Calculations with r2SCAN, performed in VASP 6.6.1, are used to find the biaxial strain in its plane that brings the minimum direct gap of Si3H (single layer) to 1.59 eV within 0.04 eV. The crystal structures were relaxed beforehand with LDA. Only the settings -2, -1, 0, +1 and +2 % could be sampled in the runs.

The first calculation, at 0 %, gives 1.83 eV. A second run is required because the first value lies above the target and a single point does not indicate the direction. At +2 %, 1.48 eV is obtained. A straight line through the last two results reaches the target at about +1.4 %. The nearest available setting, +1 %, gives 1.66 eV. Between the neighbouring settings +1 % and +2 %, the calculated values enclose the target of 1.59 eV, yet neither is close enough to it. Of the two, +1 % is closer, giving 1.66 eV. The target is estimated by linear interpolation to be reached near +1.4 %.

The runs are summarized below in chronological order.

```
strain (%),minimum direct gap (eV)
0,1.83
2,1.48
1,1.66
```